Finding the biaxial strain in its plane that gives InSe (single layer) a target ionisation energy

Here the goal is an ionisation energy of 6.42 eV for InSe (single layer), to within 0.01 eV, by adjusting the biaxial strain in its plane. I did the calculations with HSE06@PBE in GPAW 26.7.0. For the structures I used PBE relaxations done in advance, with a different method from the one used here. Keep in mind that I can only compute at -1.5, -0.75, 0, +0.75 and +1.5 %.

First I tried 0 %. That gives 6.38 eV. That is too low, and one run doesn't tell me which way to go, so I made a second run at +1.5 %. It gives 6.30 eV.

From a linear estimate on the last two runs, the target should be at about -0.75 %. I went with -0.75 %, the nearest option, and it gives 6.42 eV. This is close enough to 6.42 eV, so no further runs were needed.